## Matching a target maximum zone-centre phonon frequency without LO shift among crystals of space group Pmmn

Candidates from a set of 12 crystals of space group Pmmn are calculated one at a time with MACE-MPA-0 in MACE 0.3.16, until one shows a maximum zone-centre phonon frequency without LO shift of 365.0 cm⁻¹ within 20.0 cm⁻¹.

The following table gives the mean nearest-neighbour distance of each candidate as obtained in earlier calculations.

| candidate | mean nearest-neighbour distance (Å) |
|---|---|
| Cs3AgGe4 | 3.03 |
| Sn2SeS | 2.94 |
| AlAg | 2.71 |
| HfNbN2 | 2.23 |
| Ti2SiC | 2.18 |
| ZrNbC2 | 2.28 |
| MgHgO2 | 2.12 |
| Pb2SeS | 3.03 |
| Ge2SeS | 2.60 |
| TiTaSiGe | 2.59 |
| CaZnO2 | 2.20 |
| FePd3 | 2.72 |

The choice follows a trend from earlier results for crystals of space group Pmmn: those with a larger mean nearest-neighbour distance mostly show a lower maximum zone-centre phonon frequency without LO shift.

1. The first candidate, CaZnO2, gives 476.2 cm⁻¹.
2. Since the result is too high, the next candidate has a larger mean nearest-neighbour distance. For ZrNbC2 (2.28 Å), we obtain 638.9 cm⁻¹.
3. The result for ZrNbC2 moves away from the target, against the rule of thumb, so mean nearest-neighbour distance alone does not determine the outcome. We continue the search. Being above the target, this points to a crystal with a larger mean nearest-neighbour distance, and FePd3, at 2.72 Å, yields 210.1 cm⁻¹.
4. The last two results place the target at a mean nearest-neighbour distance of about 2.56 Å on a straight line. Nearest among the remaining crystals is TiTaSiGe (2.59 Å), which gave 372.3 cm⁻¹.

This crystal therefore matches the target of 365.0 cm⁻¹, and the search stops after four runs.